# Target volume per atom for SnGeSiC (Pmn2_1): search over strain along [001] under uniaxial stress

Calculations with MACE-MPA-0 in MACE 0.3.16 are used to determine the strain along [001] under uniaxial stress at which the volume per atom of SnGeSiC (Pmn2_1) equals 18.86 Å³, within 0.01 Å³. Calculations are available only at the following settings: -2, -1, 0, +1 and +2 %.

Starting at 0 %, the calculation returns 18.76 Å³.
It is known that stretching a crystal usually gives it more volume. As the value was too low, the search moved to +2 %, and the result was 18.86 Å³.
This lies within the tolerance of the target value, and the search ends here.